## Control of density in Co7Pt (Fm-3m) by biaxial strain in the (001) plane

This study identifies, by calculation, the biaxial strain in the (001) plane required for the density of Co7Pt (Fm-3m) to equal 11.204 g/cm³ within 0.010 g/cm³. All runs use PBEsol as implemented in VASP. The search is restricted to the discrete settings 0, +1, +2 and +3 %.

An initial run at 0 % yields 11.372 g/cm³. The result to date is too high. It is established that stretching a crystal usually lowers its density, so the search continues with +2 %, for which a value of 11.198 g/cm³ is obtained. This value meets the target within the tolerance, and no further calculations are required. Interpolating between the calculated points, the target of 11.204 g/cm³ itself would be attained at about +1.93 %.